It is asked which of 9 crystals of the CsCl type that contain cadmium has a Fermi velocity of 5.76 ×10⁵ m/s, within 0.40 ×10⁵ m/s. The Fermi velocity is calculated with PBEsol in GPAW 26.7.0 for one candidate at a time.

The mean nearest-neighbour distance of each candidate is known from earlier calculations and is listed in the table below.

\begin{tabular}{lr}
\hline
candidate & mean nearest-neighbour distance (Å) \\
\hline
LaCd & 3.34 \\
LiCd & 2.82 \\
SrCd & 3.45 \\
CdCu & 2.71 \\
NaCd & 3.19 \\
ScCd & 3.01 \\
CdAg & 2.86 \\
YCd & 3.19 \\
LuCd & 3.12 \\
\hline
\end{tabular}

The choice is guided by a trend seen in earlier results for crystals of the CsCl type that contain cadmium: among them, a larger mean nearest-neighbour distance mostly goes with a lower Fermi velocity.

1. The calculation is first performed for NaCd, yielding a Fermi velocity of 10.12 ×10⁵ m/s.
2. Since the value exceeds the target, a candidate with a larger mean nearest-neighbour distance is chosen, namely SrCd (3.45 Å). The calculation yields 5.82 ×10⁵ m/s.

With this, the crystal that was sought has been found.